### Target defect formation energy in point defects in crystals that contain nitrogen

Goal: a defect formation energy of 7.53 eV, within 0.30 eV, among 11 point defects in crystals that contain nitrogen. Method PBEsol, program VASP, one crystal per run.

Candidates with their outward shift of the neighbours, as calculated before:

\begin{tabular}{lrrr}
\hline
candidate & crystal structure & defect & mean outward shift of neighbours (Å) \\
\hline
Ta6CN2 & P312 & Ta vacancy, cell of 26 atoms & 0.013 \\
Ti4CN3 & Cmmm & C-on-N antisite (site 1 of 2), cell of 32 atoms & -0.011 \\
Sc2InN3 & Immm & Sc-on-In antisite, +2.4\% biaxial strain in the (001) plane, cell of 30 atoms & -0.062 \\
HfTi2CN2 & Imm2 & Ti-on-Hf antisite, cell of 30 atoms & -0.040 \\
Sc2AlIn2N5 & Imm2 & Sc-on-In antisite (site 2 of 2), cell of 30 atoms & -0.054 \\
Zr4HfN5 & I4/m & N vacancy (next to 1 Hf and 5 Zr), cell of 29 atoms & 0.056 \\
Hf2Ti2CN3 & P4/mmm & Hf-on-Ti antisite, cell of 32 atoms & 0.029 \\
Ga5InN6 & P3m1 & Ga vacancy (site 2 of 5), cell of 35 atoms & 0.293 \\
Ga4AsN3 & P-43m & As vacancy, cell of 31 atoms & -0.209 \\
Mg2SiSnN4 & I-4 & Sn-on-Si antisite, cell of 32 atoms & 0.263 \\
ScAl2InN4 & P2/m & Sc-on-Al antisite (site 1 of 2), cell of 32 atoms & 0.083 \\
\hline
\end{tabular}

Earlier results for point defects in crystals that contain nitrogen show that a larger outward shift of the neighbours mostly goes with a higher defect formation energy. This guides the choice of candidates here. Start with the Ta vacancy in Ta6CN2: 3.87 eV. This is too low, so the next candidate has a larger outward shift of the neighbours: the Sc-on-Al antisite in ScAl2InN4, with 0.083 Å. It gives -1.18 eV. The Sc-on-Al antisite in ScAl2InN4 moved the result away from the target, against the rule of thumb. Outward shift of the neighbours does not decide alone. Search continues. To bring the result up, the Ga vacancy in Ga5InN6 is calculated next, with a larger outward shift of the neighbours of 0.293 Å. It gives 7.64 eV. This crystal fits. No further candidates checked.